Which of 12 crystals of space group R-3m has a density of 7.0 g/cm³ within 0.3 g/cm³? To answer this, candidates were calculated one after another using MACE-MPA-0 as implemented in MACE. Known values of mean atomic mass for the candidates are collected in the table below.

```
candidate    mean atomic mass (u)
Sc3GaN4                     32.58
Hf8BN3O4                    96.55
Zr2HfGe2O10                 44.41
NiAu                       127.83
Ti3Nb2N5                    39.94
FeNi                        57.27
HfNbC2                      73.85
Mg                          24.30
Sc4GaN5                     31.96
MgZn4O5                     36.58
Pb5SeS4                    124.32
Cd5Te2Se3                  105.42
```

For crystals of space group R-3m, earlier calculations indicate that the density is mostly higher where the mean atomic mass is higher. This relation informed the order in which candidates were examined. The calculation for Sc4GaN5, the first candidate, gives 4.8 g/cm³. This is too low, so a crystal with a higher mean atomic mass was chosen next: Zr2HfGe2O10, with a mean atomic mass of 44.41 u. It gives 7.0 g/cm³. Its value matches the target of 7.0 g/cm³ within the tolerance, so this is the crystal being looked for.